The question here is which of 15 crystals of space group I4/mmm that contain nitrogen has a density of states near the Fermi level of 0.420 states/eV per atom to within 0.030 states/eV per atom. We calculate the density of states near the Fermi level candidate by candidate with PBEsol, using VASP. Earlier calculations give the mean nearest-neighbour distance for every candidate, as summarised in the following table.

| candidate | mean nearest-neighbour distance (Å) |
|---|---|
| HfTi2CN2 | 2.1103 |
| ZrHf3C2N2 | 2.2736 |
| Zr4HfC2N3 | 2.2892 |
| Sc2Al2As3N | 2.3195 |
| Ti5C2N3 | 2.1142 |
| Zr2Ta3N5 | 2.1918 |
| Hf2TiVN4 | 2.1669 |
| Hf5C2N3 | 2.2414 |
| Fe3N2 | 1.8945 |
| ZrMo2CN2 | 2.1235 |
| InBi3N4 | 2.4125 |
| Zr2Nb3N5 | 2.1873 |
| Fe4Co4N | 2.0012 |
| Zr5C2N3 | 2.2768 |
| TiNb2CN2 | 2.1223 |

Earlier results for crystals of space group I4/mmm that contain nitrogen show that those with a larger mean nearest-neighbour distance mostly have a lower density of states near the Fermi level, and we use this to guide the choice among them. The first candidate is Zr4HfC2N3, with a density of states near the Fermi level of 0.259 states/eV per atom. Since the value is too low, the next candidate should have a smaller mean nearest-neighbour distance. We chose Zr2Nb3N5, with 2.1873 Å, and found 0.407 states/eV per atom. That result lies within the tolerance, which makes this crystal the one sought. The search took two runs in total.